# Finding a crystal with a set maximum gap near the Fermi level among gallium-doped crystals that contain nitrogen

For 12 gallium-doped crystals that contain nitrogen, PBEsol calculations in the unnamed plane-wave code determine the maximum gap near the Fermi level one crystal at a time until one matches 4.0 eV within 0.1 eV. From earlier calculations, the change in volume per atom of every candidate is known:

```
candidate,crystal structure,defect,change in volume (%)
Mg3BN3,P6_3/mmc,"Ga-doped, cell of 56 atoms",1.5
CuBC4N4,P-43m,"Ga-doped, cell of 40 atoms",-0.4
Y3InN4,I4/mmm,"Ga-doped, cell of 32 atoms",-0.3
ZnCN2,I-42d,"Ga-doped, cell of 48 atoms",-0.3
AlN,wurtzite,"Ga-doped, cell of 72 atoms",0.2
Si3N4,P31c,"Ga-doped, cell of 28 atoms",2.1
SiGe3Sn2N8,Cm,"Ga-doped, cell of 28 atoms",0.4
YScIn2N4,R-3m,"Ga-doped, cell of 32 atoms",-0.6
AgBC4N4,P-43m,"Ga-doped, cell of 40 atoms",5.3
ZnSiN2,I-42d,"Ga-doped, cell of 40 atoms",0.7
MnSiN2,Pna2_1,"Ga-doped, cell of 32 atoms",0.9
Y2C3N6,C2/m,"Ga-doped, cell of 33 atoms",2.1
```

For gallium-doped crystals that contain nitrogen, earlier results link a larger change in volume per atom to a larger maximum gap near the Fermi level in most cases, and the choice of the next candidate follows this trend. First, we calculate Ga-doped ZnCN2 and obtain 2.3 eV. Since the value is too low, we move to a larger change in volume per atom and calculate Ga-doped Mg3BN3 (1.5 %), which yields 1.1 eV. Contrary to the rule of thumb, Ga-doped Mg3BN3 moves the result away from the target, so the change in volume per atom does not tell the whole story. To raise the value, the next candidate is Ga-doped AgBC4N4, with a larger change in volume per atom of 5.3 %. It gives 4.0 eV. This crystal reaches the target of 4.0 eV within the tolerance, and the search stops.